## Reaching a chosen minimum direct gap in AlGa5N6 (P3m1) by adjusting the biaxial strain in the (10-10) plane

This work finds, by PBEsol calculations with VASP, the biaxial strain in the (10-10) plane for which the minimum direct gap of AlGa5N6 (P3m1) equals 2.102 eV to within 0.009 eV. Geometry relaxation had been carried out with PBE before these calculations. The accessible settings are limited to -3.6, -2.4, -1.2 and 0 %.

Initially, at 0 %, the value is 1.925 eV. Starting from the outermost setting produced a result that was too low. This leaves one side of the range, and -1.2 % is tried next, giving 2.005 eV.

From a straight line through the two latest results, the target lies near -2.7 %. We use -2.4 %, the closest setting, and obtain 2.066 eV. Following a straight line through the latest pair of runs points to roughly -3.1 %. The calculation at -3.6 % returns 2.107 eV. The result agrees with the target of 2.102 eV within the tolerance, and the search is complete.